Screening crystals of space group Pmmm for a given Young's modulus

Which of 14 crystals of space group Pmmm has a Young's modulus of 176 GPa, within 10 GPa? The Young's modulus is calculated with PET-OMAD-S in UPET 0.3.1, one candidate at a time. Known values of the volume per atom, from previous calculations, for all candidates:

| candidate | volume per atom (Å³) |
|---|---|
| ZrWSi2 | 15.8 |
| Pt3SnS4 | 20.2 |
| YScB4 | 10.9 |
| AgIrRu2 | 14.3 |
| Pt3PbS4 | 21.0 |
| Ge4Se3S | 20.9 |
| NbV2WGe8 | 14.9 |
| ZrWO4F2 | 15.8 |
| HfWSiC | 14.1 |
| SnPb3Se2S2 | 26.6 |
| TiSi3O8 | 8.5 |
| Ti3NbSi2Ge2 | 15.2 |
| Pt3GeS4 | 19.3 |
| Al5Ru | 14.9 |

Among crystals of space group Pmmm, a larger volume per atom has mostly gone with a lower Young's modulus in earlier results. The search uses this as a guide. The search starts with NbV2WGe8, which gives 263 GPa. Since the value is above the target, the search moves to a larger volume per atom. Pt3SnS4, at 20.2 Å³, yields 65 GPa. Below target, so the next candidate is ZrWSi2, with a smaller volume per atom of 15.8 Å³. It gives 180 GPa. The crystal meets the criterion, so no further candidate is needed. Total: three runs.